A crystal with a band gap of 1.93 eV (tolerance 0.08 eV) is sought among 9 crystals that contain zinc. Each candidate is calculated in turn, using rev-vdW-DF2 in CP2K. Relaxation of the structures had been done with r2SCAN in advance.

For every candidate the mean atomic mass is known beforehand. It is given below.

| candidate | structure | mean atomic mass (u) |
|---|---|---|
| ZnS | R3m | 48.7 |
| MgZnO2 | C2/m | 30.4 |
| Zn6Cd6Te2SeS9 | P31m | 70.4 |
| ZnS | wurtzite | 48.7 |
| ZnSnSb2 | I-42d | 106.9 |
| ZnAu2SnS4 | I-42m | 88.3 |
| Zn2Hg2TeSe2S | P3m1 | 106.2 |
| Zn2Cd2SeS3 | P3m1 | 66.3 |
| Zn3Te2Se | P3m1 | 88.4 |

Earlier results for crystals that contain zinc show that those with a higher mean atomic mass mostly have a smaller band gap. This trend, which holds for crystals that contain zinc, was used to guide the choice.

1. The search begins with Zn6Cd6Te2SeS9, which gives 0.56 eV.
2. Too low. Next is MgZnO2, whose mean atomic mass is lower (30.4 u). Result: 1.95 eV.

This result meets the target of 1.93 eV, so the crystal sought has been found, after two runs.